Which of 13 films with (001) faces that contain carbon has a work function of 4.121 eV, within 0.050 eV? We calculate the work function one candidate at a time with PBEsol in VASP. Earlier calculations give the mean nearest-neighbour distance for every candidate, as the following table shows.

| candidate | crystal structure | film | mean nearest-neighbour distance (Å) |
|---|---|---|---|
| ZrC(001) | – | 9 Å, Zr at the surface | 2.286 |
| PaC2(001) | – | 9 Å, C at the surface | 1.676 |
| Ti2C(001) | Fd-3m | 6.4 Å | 2.062 |
| Hf3C2N(001) | I4/mmm | 6.9 Å | 2.227 |
| Nb2CN(001) | Pmmn | 12.5 Å | 2.155 |
| TiTaC2(001) | – | 9 Å, Ti at the surface | 2.119 |
| ZrTaC2(001) | – | 9 Å, Zr at the surface | 2.215 |
| VWC2(001) | – | 8 Å, W at the surface | 2.023 |
| Zr2Ta3C5(001) | – | 11 Å, Zr at the surface | 2.213 |
| TaC(001) | rock salt | 13.3 Å | 2.166 |
| TiVC2(001) | – | 8 Å, Ti at the surface | 2.044 |
| TaNb2CN2(001) | Immm | 4.7 Å | 2.132 |
| HfNbC2(001) | – | 9 Å, Hf at the surface | 2.204 |

Earlier results for films with (001) faces that contain carbon show that those with a larger mean nearest-neighbour distance mostly have a smaller work function. We use this to guide the choice.

We start with Hf3C2N(001), which gives 3.436 eV. Too low, so we pick VWC2(001), with a smaller mean nearest-neighbour distance of 2.023 Å, and get 4.494 eV. From the last two points, a straight line gave about 2.095 Å for the mean nearest-neighbour distance at the target. TiTaC2(001), with 2.119 Å, was nearest among those left and gave 4.131 eV. That hits the target: TiTaC2(001) gives 4.131 eV, and the search ends after three runs.